Target volume per atom for SrGe2PbO6 (Fm-3m), varying the strain along [111] under uniaxial stress

Goal: find the strain along [111] under uniaxial stress at which the volume per atom of SrGe2PbO6 (Fm-3m) reaches 11.28 Å³, within 0.01 Å³. Calculations with PBEsol in GPAW answer this. Possible settings: -1.5, -0.75, 0, +0.75 and +1.5 % only.

Starting at −0.75 %: 11.18 Å³.

Next run: +0.75 %, chosen because the value is too low and stretching a crystal usually gives it more volume. It gives 11.28 Å³.

This is within the tolerance, so the search ends.